## Adjusting pressure to reach a target basal-plane Drude plasma energy in MoSi2 (I4/mmm)

The aim of this series is to determine at which pressure the basal-plane Drude plasma energy of MoSi2 (I4/mmm) reaches 2.260 eV, within 0.008 eV. Calculations with PBEsol in VASP 6.6.1 are used to answer this. The runs are restricted to 0, 3, 6 and 12 GPa, and no other settings are available.

The initial run was made at 0 GPa and produced 2.212 eV. The starting setting was the most extreme one available. Its value fell short of the target. Settings on the far side do not exist, so the search moved the other way. With 6 GPa, the value is 2.299 eV. A straight line through the last two runs reaches the target at about 3.3 GPa. The nearest available setting is 3 GPa, which gave 2.257 eV. The result is within the tolerance, so no further runs are required.